One at a time, 11 films that contain titanium are examined with PBE in VASP 6.6.1 to find a crystal whose density of states near the Fermi level comes to 0.60 states/eV per atom, within 0.03 states/eV per atom. Previous calculations have established the mean nearest-neighbour distance of all the candidates, which are summarised in the table below.

| candidate | crystal structure | film | mean nearest-neighbour distance (Å) |
|---|---|---|---|
| Ti2N(001) | rutile | 6.1 Å | 1.98 |
| TiIrO4(100) | I-4m2 | 7.7 Å | 1.91 |
| TiNbCN(11-20) | R3m | 6.2 Å | 2.05 |
| TiAl(11-20) | WC type | 7.2 Å | 2.75 |
| TiPt(100) | Pmma | 9.3 Å | 2.68 |
| TiMo2N3(11-20) | – | 9 Å, Ti at the surface | 2.10 |
| TiPd3(0001) | P6_3/mmc | 4.5 Å | 2.54 |
| TiNiSi(001) | P4/nmm | 18.6 Å | 2.44 |
| ZrTiSi4(001) | – | 9 Å, Zr at the surface | 2.56 |
| Ti5C2N3(010) | Immm | 8.5 Å | 2.06 |
| ZrTi2N3(001) | Immm | 13.9 Å | 2.11 |

The choice of candidates is guided by a trend seen in earlier results for films that contain titanium, in which a larger mean nearest-neighbour distance is mostly accompanied by a higher density of states near the Fermi level. The search starts with TiPt(100), which gives 1.24 states/eV per atom. Since the value is too high, the next candidate should have a smaller mean nearest-neighbour distance. TiMo2N3(11-20), with 2.10 Å, gives 0.45 states/eV per atom. A linear estimate from the last two results gives a mean nearest-neighbour distance of about 2.21 Å. ZrTi2N3(001) is nearest among those left. Its mean nearest-neighbour distance is 2.11 Å, and it gives 0.40 states/eV per atom. The outcome for ZrTi2N3(001) runs against the rule of thumb and takes the value away from the target. Other factors besides the mean nearest-neighbour distance must play a part, and the search continues. With the value below the target, TiNiSi(001) is chosen for its larger mean nearest-neighbour distance of 2.44 Å. Its result is 0.54 states/eV per atom. Linear estimation gives a mean nearest-neighbour distance of about 2.58 Å for the target. Among the candidates left, ZrTiSi4(001) lies nearest at 2.56 Å, and its result is 0.62 states/eV per atom. That matches the target of 0.60 states/eV per atom, so this crystal is the one being looked for.